Which of 16 crystals of space group C2/c has a band gap of 0.407 eV, within 0.100 eV? The band gap is calculated for one candidate at a time, with PBEsol in VASP 6.6.1. The crystal structures had been relaxed with PBE before these calculations. Below, the mean atomic mass, already known for every candidate, is listed.

| candidate | mean atomic mass (u) |
|---|---|
| Li2WO3 | 41.0 |
| Nb2O5 | 38.0 |
| NaBiO2 | 66.0 |
| Cr2F5 | 28.4 |
| NaLiAg2O2 | 46.3 |
| Zn3As2O8 | 36.5 |
| AuSbS3 | 83.0 |
| Si2Ge | 42.9 |
| ScTaO4 | 48.3 |
| Zr2PtSnS8 | 62.7 |
| Ta2NbC3 | 81.8 |
| MgGeO3 | 29.0 |
| GaAuS3 | 72.6 |
| Al2SiO5 | 20.3 |
| Li2SnO3 | 30.1 |
| Na2LiAgO2 | 32.1 |

Among crystals of space group C2/c, a higher mean atomic mass has mostly been found together with a smaller band gap in earlier results, and the selection was guided accordingly.

The search begins with NaLiAg2O2, which gives 1.050 eV. The last value lies above the target. Moving to a higher mean atomic mass, ScTaO4 (48.3 u) is calculated, and 3.693 eV is obtained. Contrary to the rule of thumb, ScTaO4 lies further from the target. The mean atomic mass alone therefore does not decide the result, and the search goes on. With the result too high, Ta2NbC3 is taken next, as its mean atomic mass of 81.8 u is higher. It gives 0.000 eV. With the result too low, GaAuS3 is taken next, as its mean atomic mass of 72.6 u is lower. It gives 0.340 eV. The target 0.407 eV is thereby met, so this crystal was taken as the one looked for.